## A target refractive index among crystals that contain fluorine

Which of 10 crystals that contain fluorine has a refractive index of 1.563, within 0.008? To answer this, PBE calculations are run in Quantum ESPRESSO on one candidate after another.

Earlier calculations give the band gap for each candidate, as shown in the following table.

| candidate | structure | band gap (eV) |
|---|---|---|
| CaMgF4 | P4/mmm | 6.23 |
| BeF2 | fluorite | 6.14 |
| Cs2GeF6 | Fm-3m | 6.01 |
| Mg3CdF8 | Pm-3m | 4.55 |
| KAgSiF6 | F-43m | 3.29 |
| BeF2 | P6_222 | 8.07 |
| CsHgF3 | cubic perovskite | 0.56 |
| Ba3PbF8 | Pm-3m | 5.41 |
| CsLi3F4 | Pm-3m | 3.46 |
| Na2LiAlF6 | Fm-3m | 6.53 |

The choice was guided by a trend seen in earlier results for crystals that contain fluorine, namely that a larger band gap mostly comes with a lower refractive index.

As a starting point, BeF2 (fluorite) is calculated, giving a refractive index of 1.595. With the result too high, Na2LiAlF6 is chosen next for its larger band gap of 6.53 eV. It gives 1.393. This is too low, so a crystal with a smaller band gap is tried next: CaMgF4, whose band gap is 6.23 eV. It gives 1.492. The search therefore ends here. Following the guiding rule and the values computed so far, a band gap between 6.14 eV and 6.23 eV would be expected for the crystal sought, although no untried candidate falls between these two values. The nearest result, against a target of 1.563, was 1.595 for BeF2 (fluorite).